Finding the right pressure for a chosen minimum optical phonon frequency in InAg3 (Cu3Au type)

The goal is a minimum optical phonon frequency of 112.9 cm⁻¹ for InAg3 (Cu3Au type), give or take 1.0 cm⁻¹. The question is what pressure gets there. We use PET-OMAD-S calculations in UPET to find out. Runs were possible at a fixed set of settings only. These were 0, 2.5, 5 and 7.5 GPa.

The search begins at 0 GPa, with a result of 89.9 cm⁻¹. The search began at an extreme setting. The result came out too low. Only settings on one side can raise it, so 5 GPa is next. The new value is 107.7 cm⁻¹. Draw a straight line through the last two points. It reaches the target near 6.5 GPa. At 7.5 GPa, the nearest option, the result is 112.8 cm⁻¹. That is within the tolerance, and the search ends.